# Searching sheets that contain zinc for a target density of states near the Fermi level

Which of 11 sheets that contain zinc has a density of states near the Fermi level of 0.11 states/eV per atom, within 0.01 states/eV per atom? We calculate the density of states near the Fermi level candidate by candidate with PBEsol in GPAW 26.7.0. We take the mean nearest-neighbour distance of each candidate from earlier calculations and collect it in the table below.

```json
[
  {"candidate": "ZnAl2Te4", "mean nearest-neighbour distance (Å)": 2.628},
  {"candidate": "Zn3FeBr8", "mean nearest-neighbour distance (Å)": 2.593},
  {"candidate": "ZnSiSe3", "mean nearest-neighbour distance (Å)": 2.452},
  {"candidate": "ZnAl2Se4", "mean nearest-neighbour distance (Å)": 2.396},
  {"candidate": "ZnIn2O4", "mean nearest-neighbour distance (Å)": 2.036},
  {"candidate": "Zn2TeSe", "mean nearest-neighbour distance (Å)": 2.589},
  {"candidate": "ZnSiS3", "mean nearest-neighbour distance (Å)": 2.300},
  {"candidate": "ZnFePBr", "mean nearest-neighbour distance (Å)": 2.377},
  {"candidate": "ZnGeSe3", "mean nearest-neighbour distance (Å)": 2.515},
  {"candidate": "ZnAl2O4", "mean nearest-neighbour distance (Å)": 1.801},
  {"candidate": "ZnSiTe3", "mean nearest-neighbour distance (Å)": 2.688}
]
```

Earlier results for sheets that contain zinc show that those with a larger mean nearest-neighbour distance mostly have a higher density of states near the Fermi level. This guides the choice of the next candidate.

We begin with ZnAl2Te4 and find 0.21 states/eV per atom. The result lies above the target. We move to a smaller mean nearest-neighbour distance and choose ZnAl2Se4 (2.396 Å), which yields 0.18 states/eV per atom. A straight line through the two latest results points to a mean nearest-neighbour distance near 1.855 Å. Of the candidates left, ZnAl2O4 (1.801 Å) fits best. It gives 0.11 states/eV per atom. This crystal matches the target of 0.11 states/eV per atom, and the search stops after three runs.